The target is a lattice parameter a of 7.8174 Å (within 0.0070 Å) for Ge5SnN8 (Pm). Calculations with PBEsol in SIESTA 5.4.2 locate the required share of Ge replaced by Si. Runs are available at 0, 40, 60, 80 and 100 % and at no intermediate values.

A first calculation at 0 % returns 8.0916 Å. Here the first setting, taken from one end of the range, gave too high a result. Consequently, the search moves to 60 %, which gives 7.8384 Å. Still short of the target after a step in the right direction, the search continues at 80 %, yielding 7.8219 Å. This lies within the tolerance of the target, so the search ends after three runs.

Below, the runs appear in the order in which they were made.

| share replaced (%) | a (Å) |
|---|---|
| 0 | 8.0916 |
| 60 | 7.8384 |
| 80 | 7.8219 |